For GaInP2 (I-42d), the volume per atom depends on the biaxial strain in the (001) plane. The aim is to find the setting that gives 22.300 Å³ within a tolerance of 0.060 Å³, and PET-OMAD-S calculations in UPET 0.3.1 are used for this. The settings at which a calculation may be performed are restricted to -3, -1.5, 0, +1.5 and +3 %.

A first run is made at 0 %, and a value of 22.606 Å³ is obtained. It is known that stretching a crystal usually gives it more volume. With the current value too high, the setting is therefore moved to -3 %, and 21.965 Å³ is obtained. If the last two points are joined by a straight line, the target is met at roughly -1.4 %. At -1.5 %, the nearest setting that can be used, the result is 22.300 Å³. The required value, 22.300 Å³, is reproduced within the tolerance, and the search is concluded.